# Thickness of a film with (010) faces required for a chosen density of states near the Fermi level in Ta2MoCN2 (Amm2)

At what thickness of a film with (010) faces does the density of states near the Fermi level of Ta2MoCN2 (Amm2) reach 0.9 states/eV per atom, within 0.1 states/eV per atom? We answer this with r2SCAN calculations in VASP 6.6.1. Calculations can only be run at the following settings: 4.5, 9.1, 13.6 and 18.2 Å.

The run at 13.6 Å comes out at 0.4 states/eV per atom. The value lies below the target, so a second point at 18.2 Å was calculated to fix the direction. It gives 0.3 states/eV per atom.

The result moved away from the target, so the next run is at 9.1 Å, in the opposite direction, giving 0.5 states/eV per atom. That step went the right way but not far enough, so we moved on to 4.5 Å, which gives 0.9 states/eV per atom. That falls within the tolerance, which ends the search after four runs.